You wanted to know which of the 13 crystals of space group P-3m1 has a band gap of 2.949 eV, within 0.070 eV. Since the band gap has to be calculated for one candidate at a time, I ran them one after another with PBE0 in VASP. Before these calculations, the structures were relaxed with PBE+D3(BJ).

The mean atomic mass was known beforehand for all candidates, and I have listed it in the table below.

```json
[
  {"candidate": "Mo2Se3S", "mean atomic mass (u)": 77},
  {"candidate": "Sb2S3", "mean atomic mass (u)": 68},
  {"candidate": "Hf2Se3S", "mean atomic mass (u)": 104},
  {"candidate": "ZrHf2Se6", "mean atomic mass (u)": 102},
  {"candidate": "HfSn3Te8", "mean atomic mass (u)": 130},
  {"candidate": "PtSnS4", "mean atomic mass (u)": 74},
  {"candidate": "NiO2", "mean atomic mass (u)": 30},
  {"candidate": "Ga2S3", "mean atomic mass (u)": 47},
  {"candidate": "Al2S3", "mean atomic mass (u)": 30},
  {"candidate": "In2S3", "mean atomic mass (u)": 65},
  {"candidate": "Ga2TeSe", "mean atomic mass (u)": 87},
  {"candidate": "Mg3H4O5", "mean atomic mass (u)": 13},
  {"candidate": "HfSn3Se8", "mean atomic mass (u)": 97}
]
```

Since earlier results for crystals of space group P-3m1 show that a higher mean atomic mass mostly comes with a smaller band gap, I let this guide the choice.

I started with Mg3H4O5, whose band gap came out at 6.532 eV. That is too high, so next I took a crystal with a higher mean atomic mass: HfSn3Se8, whose mean atomic mass is 97 u. It gave 1.269 eV. A straight line through the last two results puts the target at a mean atomic mass of about 70 u. Of the crystals left, Sb2S3 comes nearest, at 68 u, and it gave 1.354 eV. To bring the value up, the next candidate needed a lower mean atomic mass, so I took NiO2 (30 u), which gave 2.956 eV. This time the result was 2.956 eV for NiO2, close enough to 2.949 eV, and four runs had been enough.